# Tuning the band gap of Al3GaAs2P2 (Pm) by varying the strain along [001] under uniaxial stress

For Al3GaAs2P2 (Pm), which strain along [001] under uniaxial stress gives a band gap of 1.99 eV, to within 0.01 eV? Calculations with G0W0@PBE, run in VASP, will tell us. The geometries come from an earlier relaxation with PBEsol. Calculations are possible at 0, +0.8, +1.6 and +2.4 %, but not at any setting in between.

We start at 0 %, which gives 2.04 eV. At the extreme setting the value is too high. With no setting further out to try, the search has to continue on the opposite side, and +0.8 % is the next candidate. Its result is 1.99 eV. That is within the tolerance, so the search finishes after two runs.